Selecting from crystals of space group Cm by band gap

Which of 12 crystals of space group Cm has a band gap of 1.7 eV, within 0.1 eV? We calculate the band gap for one candidate at a time, with HSE06@PBE in GPAW. r2SCAN+D3(BJ) provides the relaxed structures. The calculations here start from them. We already know the mean atomic mass for each candidate:

```
candidate      mean atomic mass (u)
AlB7N8                        13.42
Bi3SbS6                       94.11
Ga2In2Te2SeS                  91.91
BiSb3S6                       76.66
GaIn5Se4S2                    85.32
Ga2In2SeS3                    68.03
Sb4Te2Se3S                   101.12
W2MoS6                        72.89
Ga3Tl3TeSe5                  112.06
AlGa2Tl3TeSe5                108.50
HfPtSnS6                      76.07
ZrHfSe3S                      89.78
```

We draw on earlier results for crystals of space group Cm. In these, a higher mean atomic mass mostly means a smaller band gap. That steers the choice.

First we calculate AlB7N8. We get 3.3 eV.

Above the target. Next comes Ga2In2SeS3, with a higher mean atomic mass of 68.03 u. It gives 1.7 eV.

That matches the target of 1.7 eV, and we stop here after two runs.